We look for the biaxial strain in the (100) plane at which Ta2Si (I4/mcm) has a density of 13.42 g/cm³, within 0.03 g/cm³. The runs use PBEsol in VASP 6.6.1. Runs can be carried out at -1.5, 0, +1.5 and +3 % and at no other setting.

At −1.5 %, the first run yields 13.85 g/cm³.

With the value too high, the next setting is chosen on the side indicated by physics: stretching a crystal usually lowers its density. This gives +1.5 %, with the result 13.42 g/cm³. The tolerance is met, so no further run is needed.